To find the biaxial strain in the (010) plane that brings the density of Na2Cu4S3 (C2/m) to 4.433 g/cm³ (within 0.020 g/cm³), I ran a series of r2SCAN calculations with the unnamed plane-wave code. The choice is limited to -2.4, -1.2, 0, +1.2 and +2.4 %, so any answer has to be one of those.

A first calculation at +2.4 % comes out at 4.324 g/cm³. The value so far is too low. Since stretching a crystal usually lowers its density, the next setting to try is +1.2 %, and that gives 4.397 g/cm³. That step went the right way but not far enough, so the next run is further on, at 0 %. It gives 4.478 g/cm³. This is a case where the available settings are simply too coarse. The results for the neighbours 0 % and +1.2 % bracket 4.433 g/cm³, but neither is within tolerance. The nearest is +1.2 %, at 4.397 g/cm³. A straight-line interpolation between the two suggests about +0.7 %.